Calculations with PBE in GPAW are used to find the thickness of a film with (100) faces that gives SnO2 (rutile) a mean nearest-neighbour distance of 2.026 Å, with a tolerance of 0.002 Å. Runs are available at 4.8, 7.2, 9.6 and 12 Å and at no intermediate or further settings.

At 9.6 Å, the first calculation gives 2.051 Å. The value is above the target, and the direction of change is not yet known, so a second run is done at 12 Å, giving 2.058 Å. Going the other way, to 7.2 Å, gives 2.042 Å, because the previous step moved away from the target. The direction was right, but a larger step is needed. At 4.8 Å, the result is 2.026 Å. The result is within the tolerance, which ends the search. In total, four runs were needed.